### Finding a crystal with a given ionisation energy among films with (10-10) faces

Here is the question. Which of these 10 films with (10-10) faces has an ionisation energy of 5.077 eV, within 0.050 eV? We calculate the ionisation energy one candidate at a time, with LDA in PySCF. The geometries were fixed in advance. They had been relaxed with PBEsol. We start from what earlier calculations give us. That is the band gap of every candidate, listed below.

```
candidate       crystal structure    film  band gap (eV)
Sn3Se2S(10-10)              P-3m1  10.8 Å          0.234
CdS(10-10)              NiAs type   9.9 Å          0.605
Sn3Te2S(10-10)              P-3m1   7.5 Å          0.441
Ca2HN(10-10)                P-3m1   9.0 Å          1.360
GaN(10-10)               wurtzite  11.0 Å          1.631
AlSb(10-10)              wurtzite  11.3 Å          1.008
ZnSe(10-10)              wurtzite   6.9 Å          1.822
HgS(10-10)                 P3_221  11.9 Å          1.402
LiBr(10-10)              wurtzite   3.6 Å          5.225
CdTe(10-10)              wurtzite  11.9 Å          1.254
```

Among films with (10-10) faces, earlier results link the two properties. A larger band gap mostly comes with a higher ionisation energy. That guides the next choice. We start with CdTe(10-10). The result is 5.129 eV. That is too high. So we want a crystal whose band gap is smaller. We take AlSb(10-10), with a band gap of 1.008 eV. It gives 5.052 eV. That is close enough to the target. This crystal is the one, and it took two runs to find.